# Screening point defects in crystals that contain antimony by change in volume per atom

The aim is to find, among 13 point defects in crystals that contain antimony, one with a change in volume per atom of 1.166 % to within 0.090 %. Each candidate was calculated in turn with SevenNet-0 in SevenNet. The distance to the site's neighbours of each candidate is already known from earlier calculations:

```
candidate     crystal structure                                         defect  mean distance to neighbours (Å)
GaAlSb2                      Pm                     Si-doped, cell of 24 atoms                             2.66
Ga2In5Sb7                   R3m                                       14.3% Te                             2.99
AlBSb2                    P-4m2                     Si-doped, cell of 32 atoms                             2.63
MgSnSb2                     R3m                                       14.3% Cu                             2.59
InAlSb2                      Cm                                         25% Hf                             2.80
Al5In3Sb8                    Pm                     Te-doped, cell of 32 atoms                             2.81
La2Zn2SbAsO2               P4mm                                       12.5% Ga                             2.84
Al2In5Sb2As5                R3m                                         25% Si                             2.59
GaIn2SbAs2                 P3m1                     Si-doped, cell of 24 atoms                             2.60
Al2In3SbAs4                 R3m                     Mg-doped, cell of 30 atoms                             2.66
AlInSbAs                   P3m1                     Pb-doped, cell of 36 atoms                             2.89
Mn2NiPdSb2                  R3m  25% V, +2% biaxial strain in the (0001) plane                             2.60
Ga3In3SbAs5                P3m1                      P-doped, cell of 48 atoms                             2.50
```

Earlier results for point defects in crystals that contain antimony suggest that the change in volume per atom is mostly larger where the distance to the site's neighbours is larger, and the search uses this as a guide.

Starting with La2Zn2SbAsO2 with 12.5% Ga, we obtain 0.265 %.

Too low. A larger distance to the site's neighbours should help, so Ga2In5Sb7 with 14.3% Te (2.99 Å) comes next, giving 1.725 %.

A linear estimate from the last two points suggests a distance to the site's neighbours near 2.93 Å. The closest remaining candidate is Pb-doped AlInSbAs, at 2.89 Å, giving 1.192 %.

That identifies the crystal sought, and no further candidates are needed.